### Finding the biaxial strain in the (001) plane that gives Pt4SiGe3 (Pm) its wanted density

At which biaxial strain in the (001) plane does the density of Pt4SiGe3 (Pm) reach 13.22 g/cm³, within 0.02 g/cm³? Calculations with r2SCAN in VASP answer this. Only the settings 0, +1, +2 and +3 % are available for a run, and the search stays within them.

A first run at +3 % returns 12.85 g/cm³.

The current result is too low. Since stretching a crystal usually lowers its density, the next run moves to +1 %, which gives 13.10 g/cm³.

Drawing a straight line through the last two results, we expect the target at about 0.0 %. The closest setting we can use is 0 %, which yields 13.23 g/cm³.

The search ends here, since the result matches 13.22 g/cm³ within the tolerance.